**Mean nearest-neighbour distance of Fe2CoNi (Pmmm) versus biaxial strain in the (100) plane: search for a target value**

The mean nearest-neighbour distance of Fe2CoNi (Pmmm) should reach 2.485 Å, within 0.002 Å. The biaxial strain in the (100) plane needed for this is found by EAM calculations in LAMMPS. Calculations are available only at 0, +1, +2 and +3 %.

The first run, at 0 %, gives 2.510 Å.

With the value of the first run too high at the extreme setting, the search can proceed in one direction only. It continues with +2 %, giving 2.485 Å. This satisfies the target within tolerance, and the search ends.